This search looks for the biaxial strain in the (001) plane that gives Si7Ge (P-43m) a volume per atom of 20.40 Å³. The tolerance is 0.06 Å³. Each run uses PBE in GPAW. Only -3.6, -2.4, -1.2 and 0 % can be used. Other settings are not available for runs.

The opening run uses -3.6 %. It yields 19.93 Å³.

So far the result is too low. Since stretching a crystal usually gives it more volume, the search moves to -1.2 %. That run gives 20.57 Å³.

The last two runs suggest, on a straight line, a setting of about -1.8 %. The nearest available one is -2.4 %. At -2.4 %, the value is 20.25 Å³.

The search ends without a match. The results for -2.4 % and -1.2 % bracket 20.40 Å³. No setting lies between them. Neither is close enough. The best is -2.4 %, which gives 20.25 Å³. A line through both results crosses the target near -1.8 %.

The runs above are summarized in the table below. They are listed in the sequence in which they were run.

| strain (%) | volume per atom (Å³) |
|---|---|
| -3.6 | 19.93 |
| -1.2 | 20.57 |
| -2.4 | 20.25 |